The band gap of Hf2CN4 (P-3m1) as a function of thickness of a film with (10-11) faces

We look for the thickness of a film with (10-11) faces at which the band gap of Hf2CN4 (P-3m1) reaches 3.171 eV, within 0.006 eV, using r2SCAN in the unnamed code. Only the settings 5.7, 8.5, 11.3 and 14.2 Å are available for runs.

Starting at 5.7 Å, the calculation yields 3.190 eV. Starting from an extreme setting left just one direction open once the first value proved too high. Next in line is 11.3 Å, which yields 3.053 eV. The target lies between the results at 5.7 Å and 11.3 Å, so the next run is at 8.5 Å. It gives 3.175 eV. This lies within the tolerance of the target, so the search ends after three runs.

All runs, in the sequence in which they were carried out, are collected here.

```
thickness (Å)	band gap (eV)
5.7	3.190
11.3	3.053
8.5	3.175
```